Searching among crystals that contain strontium for a chosen minimum direct gap

The task is to find, among 13 crystals that contain strontium, one with a minimum direct gap of 3.991 eV, give or take 0.200 eV. Candidates are calculated one by one with PBE0 in VASP 6.6.1. Before any of these values were calculated, the structures were relaxed using PBE.

For every candidate, the mean atomic mass is known in advance:

| candidate | mean atomic mass (u) |
|---|---|
| SrMgZnN2 (P2/c) | 41.1 |
| Ba3Sr3Ge2S2 (P-4m2) | 88.4 |
| Sr2ZrTiO6 (I4/m) | 41.0 |
| Sr3ZrTi2O9 (P4/mmm) | 39.6 |
| SrMg2N2 (P-3m1) | 32.8 |
| SrTiO3 (I4/mcm) | 36.7 |
| K5Sr2Bi3 (I4/mmm) | 99.8 |
| K5Sr2As3 (I4/mmm) | 59.5 |
| BaSrTi2O6 (P4/mmm) | 41.7 |
| Sr3Ti2PbO9 (P4/mmm) | 47.3 |
| BaSrTi2O6 (Pm) | 41.7 |
| SrCaTi2O6 (Cmcm) | 31.9 |
| SrLi3GaTe4 (P-43m) | 76.5 |

Earlier results for crystals that contain strontium show that those with a higher mean atomic mass mostly have a smaller minimum direct gap, which helps to guide the choice.

Beginning with SrCaTi2O6, we obtain a minimum direct gap of 4.219 eV.

That is too high, so the next candidate should have a higher mean atomic mass: SrTiO3, with 36.7 u. It gives 4.067 eV.

This is the crystal being sought, so the search ends here.